To find the pressure that gives FeNiB (Ima2) a maximum atomic spin moment of 1.759 μB (within 0.010 μB), I ran VASP 6.6.1 with PBEsol at several settings. Keep in mind that the settings are limited to 0, 4, 8 and 16 GPa.

The first run, at 16 GPa, gave 1.603 μB. Since the first setting sits at the edge of the range and fell short, only one direction is open. I ran 8 GPa next. The result is 1.700 μB.

From the last two runs, a linear estimate gives roughly 3.1 GPa. So I ran 4 GPa, the nearest setting. That gave 1.755 μB. This lies within the tolerance of the target. The search took three runs.